Locating a target volume per atom within crystals that contain silver

This search determines which of 8 crystals that contain silver reaches a volume per atom of 13.20 Å³ within 0.30 Å³. The volume per atom is obtained with CHGNet 0.3.0 in the chgnet package, for one candidate per run.

The following table gives the mean atomic mass of every candidate, which is available in advance.

| candidate | mean atomic mass (u) |
|---|---|
| AlCoAgO3 (Imm2) | 40.3 |
| Hf2AgSbO6 (R3) | 68.3 |
| Ag3Pt (Cu3Au type) | 129.7 |
| MgInAg2 (Heusler) | 88.7 |
| InAgMo2O8 (I-4) | 45.2 |
| AlAgS2 (I-42d) | 49.7 |
| ZnAg (CsCl type) | 86.6 |
| YAgO2 (P6_3/mmc) | 57.2 |

For crystals that contain silver, earlier results indicate that mean atomic mass and volume per atom mostly rise together: a higher mean atomic mass goes with a larger volume per atom. This relation is used to select candidates.

The search begins with AlCoAgO3, which gives 11.73 Å³. The value is too low. YAgO2, with its higher mean atomic mass of 57.2 u, is calculated next and yields 17.05 Å³. Assuming a linear relation between the last two points gives 45.0 u. The remaining candidate closest to this in mean atomic mass is InAgMo2O8 (45.2 u). Its value is 13.05 Å³. The search is complete: the crystal sought has been identified after three runs.